At what strain along [001] under uniaxial stress does the minimum direct gap of CaSe (rock salt) reach 3.071 eV, to within 0.007 eV? We answer this with PBE calculations in CP2K 2026.2. Calculations are available only at 0, +1, +2 and +3 %, so the answer has to be one of these settings.

The first run, at 0 %, gives 3.117 eV. Starting from the end of the range gave a value that was too high. That leaves settings on one side only. With +1 % the result is 3.076 eV. This meets the target: at +1 % the result is 3.076 eV, after two runs in all.